For W2Mo2SeS7 (P3m1), where does the band gap hit 1.17 eV, to within 0.01 eV, as we vary the biaxial strain in the (0001) plane? We find out with HSE06@PBE in GPAW 26.7.0. Before any of this, the structures had been relaxed with a different method, PBE+D3(BJ). We're limited here, because the only settings available for a run are -2, -1, 0, +1 and +2 %.

The first run is at −2 %, and it comes out at 1.21 eV. The first run lay at the limit of the available settings, and its value is too high. Of the settings left, −1 % is taken next. The result is 1.17 eV. That is within the tolerance of the target, so the search stops here.